The biaxial strain in the (001) plane giving Si3GeSnPbN8 (Pm) a minimum direct gap of 1.202 eV (within 0.006 eV) is sought. Each run uses optB88-vdW in SIESTA. Before the runs, all structures had been relaxed with PBE. Runs are available only at -2, -1, 0, +1 and +2 %.

First run at -2 % gives 1.152 eV. Result of the first run is below the target. That run already sat at the limit of the range, so the search can only move one way. -1 % gives 1.202 eV. That meets the tolerance. No further runs needed.